## Locating the biaxial strain in the (0001) plane at which VSbSe4 (P6_3/mmc) attains a required maximum atomic spin moment

We sought the biaxial strain in the (0001) plane at which the maximum atomic spin moment of VSbSe4 (P6_3/mmc) reaches 1.03 μB, within 0.03 μB, using PBE+D3(BJ) calculations in GPAW. Runs are available at -3.6, -2.4, -1.2 and 0 % and at no other settings.

A calculation at -2.4 % gives a value of 0.95 μB. The value is too low. A further run at 0 % was needed to determine the direction of the trend, and gives 1.15 μB. From the last two runs, a linear estimate puts the target at approximately -1.4 %. At -1.2 %, the closest available setting, the value is 1.10 μB. Settings -2.4 % and -1.2 % are adjacent among those available, and the target of 1.03 μB lies between their results, yet neither result falls within the tolerance. The closer of the two is -1.2 %, with 1.10 μB. A linear interpolation between the two results reaches the target at about -1.8 %.